At which biaxial strain in the (11-20) plane would the density of ZnCdSeS (P3m1) come to 4.904 g/cm³, within 0.010 g/cm³? We answered this with Stillinger-Weber runs in LAMMPS 22 Jul 2025. Only the settings -1.5, 0, +1.5 and +3 % were accessible to the calculations.

The first run, at +1.5 %, gave 4.994 g/cm³.
So far the value had been too high. As stretching a crystal usually lowers its density, the search continued at +3 %, where the result was 4.904 g/cm³.
That result lay close enough to the target of 4.904 g/cm³, so no further runs were made.